Here I determine the pressure at which CdTe (zinc blende) reaches a minimum direct gap of 1.747 eV, within 0.010 eV, by calculation with HSE06 in VASP 6.6.1. The geometries come from a prior relaxation with r2SCAN. For the calculations, I am limited to 0, 1, 2, 3 and 4 GPa.

Starting at 0 GPa, I get 1.529 eV. Starting from the extreme setting gave a value that is too low, so I move inward to 2 GPa. The result is 1.684 eV. A linear estimate from the last two runs puts the target at about 2.8 GPa. I use the nearest setting, 3 GPa, and obtain 1.751 eV. With this I have met the target of 1.747 eV after three runs.